The aim is to set the share of Ir replaced by Co so that InFe3Ir4 (Pmmm) reaches a mean nearest-neighbour distance of 2.461 Å, to within 0.007 Å. Calculations with PBEsol in the unnamed code are used for this. Runs are only possible at 0, 25, 50, 75 and 100 %.

The first run is at 100 %. It gives 2.430 Å. The first setting was the outermost one available. Its value was too low. So the remaining choices all lie on one side. We try 50 % next and obtain 2.522 Å.

Fit a straight line to the last two points. It meets the target at about 83 %. So the next run is at 75 %, the nearest setting, and gives 2.465 Å. This meets the target of 2.461 Å. We stop here.